The target was a minimum direct gap of 1.12 eV, within 0.09 eV, among 9 crystals of space group Cm. Each candidate was calculated separately with r2SCAN+D3(BJ) in the unnamed code. Structural relaxation had been carried out earlier with a different method, r2SCAN.

For all candidates, the mean atomic mass had been known in advance:

| candidate | mean atomic mass (u) |
|---|---|
| NbGa2SbO8 | 40.2 |
| AlIn3AsP3 | 67.4 |
| ScInO3 | 41.6 |
| Si3Ge11 | 63.1 |
| InAlN2 | 42.5 |
| Al2GaInO6 | 33.5 |
| Zn3Al2SnO8 | 35.5 |
| ScAlO3 | 24.0 |
| ScGaO3 | 32.5 |

Earlier results for crystals of space group Cm had shown that those with a higher mean atomic mass mostly had a smaller minimum direct gap. This guided the choice of candidates. Zn3Al2SnO8 was calculated first and gave 2.37 eV. This was too high, so a crystal with a higher mean atomic mass came next: InAlN2, with 42.5 u. It gave 1.62 eV. A result that high called for a higher mean atomic mass. The next candidate, Si3Ge11, with a mean atomic mass of 63.1 u, gave 1.07 eV. With this result, the crystal that had been sought was found after three runs.